Question: at which biaxial strain in the (001) plane does the volume per atom of W3Si5Ge (Fmm2) reach 13.61 Å³, within 0.05 Å³? Answered with PBEsol calculations in the unnamed plane-wave code. Runs are limited to 0, +1.5, +3 and +4.5 %.

At +1.5 % the calculation gives 13.95 Å³. The value so far is too high. Since stretching a crystal usually gives it more volume, the next setting is 0 %, which gives 13.62 Å³. This is within the tolerance, so the search ends.